At which share of As replaced by P does the Debye temperature of Al2In3As5 (Imm2) come to 285.06 K, within 4.00 K? This was determined from SevenNet-0 calculations in SevenNet 0.13.0. Only the settings 0, 20, 60, 80 and 100 % are accessible in the present set of runs.

Starting from 100 %, we obtain 323.29 K. 60 % was tried next, because the first run, made at the end of the range of settings, gave a value that was too high and left candidates on one side only. It gave 287.18 K. No further settings were tried, as this value falls within the tolerance. The search thus required two runs.